We had 11 sheets that contain tellurium and wanted one with a work function of 4.742 eV, give or take 0.030 eV. Each candidate took its own LDA calculation in SIESTA, one after the other. From earlier calculations we already had the mean nearest-neighbour distance of each candidate, listed below.

| candidate | form | mean nearest-neighbour distance (Å) |
|---|---|---|
| VTe2 | 2 layers | 2.676 |
| WTeSe | single layer | 2.597 |
| HfWTe4 | single layer | 2.762 |
| ZrSiTe | single layer | 2.755 |
| SnTeSe | single layer | 2.870 |
| TiWTe4 | single layer | 2.726 |
| SiSnTe | single layer | 2.884 |
| ZrSnTe4 | single layer | 2.883 |
| GeTeSe | single layer | 2.688 |
| HfTeS2 | single layer | 2.564 |
| ReWTe4 | single layer | 2.695 |

We relied on a trend from earlier results for sheets that contain tellurium: a larger mean nearest-neighbour distance mostly came with a larger work function.

We started with ZrSnTe4, which gave 5.334 eV.

The value was too high. Next came VTe2, a crystal with a smaller mean nearest-neighbour distance (2.676 Å), and it gave 5.272 eV.

With the result above the target, we chose HfTeS2, which had a smaller mean nearest-neighbour distance at 2.564 Å, and got 4.679 eV.

A straight line through the last two results put the target at a mean nearest-neighbour distance of about 2.576 Å. Of the crystals left, WTeSe came nearest, with 2.597 Å, and it gave 4.793 eV.

So this is where the search ended. From the results so far and the rule we followed, the crystal we wanted should have had a mean nearest-neighbour distance between 2.564 Å and 2.597 Å, but none of the untried candidates fell in that range. The closest we got was WTeSe, at 4.793 eV, and that was after four runs.